The question was at which biaxial strain in the (0001) plane the minimum direct gap of SnS2 (P6_3mc) reached 2.59 eV, within 0.01 eV. I answered it with calculations using DD-r2SCANH in VASP. All structures had been relaxed with r2SCAN+D3(BJ) first, and the calculations here were done on those. Only the settings -1, 0, +1 and +2 % were available for runs, so I could not check anything in between.

The starting point was 0 %, and the run there gave 2.62 eV. This was too high. With only one result I could not tell which way to move, so the second run was at +2 %, giving 2.56 eV. From a linear estimate based on the last two runs, the target lay at about +1.0 %. I used +1 %, the nearest setting available, and got 2.60 eV. At +1 % the result was 2.60 eV, which met the target of 2.59 eV. That made three runs altogether.